Using PBEsol in VASP, I look for the biaxial strain in the (001) plane at which the density of states near the Fermi level of Ti2N (I4_1/amd) equals 0.38 states/eV per atom, within 0.01 states/eV per atom. You can choose among -2, -1, 0, +1 and +2 %, since these are the settings at which runs can be done.

I start at 0 % and get 0.42 states/eV per atom. This is too high, and one run does not tell me which way to go. So I make a second run at -2 %, which gives 0.38 states/eV per atom. That is close enough to 0.38 states/eV per atom, and the search ends.